The density of TaRu2W (Pmmm) should come to 15.920 g/cm³, within 0.050 g/cm³. Calculations in UPET with PET-OMat-S show at which pressure this happens. Runs are possible only at 0, 5, 10, 15 and 20 GPa.

The first run, at 0 GPa, gives 15.156 g/cm³. Because pressure raises the density, a value that is too low calls for a step toward 5 GPa. That run yields 15.435 g/cm³. A straight line through the last two results puts the target at roughly 13.7 GPa. At 15 GPa, the nearest setting available, the value is 15.952 g/cm³. With this result inside the tolerance, the search ends. It takes three runs in all.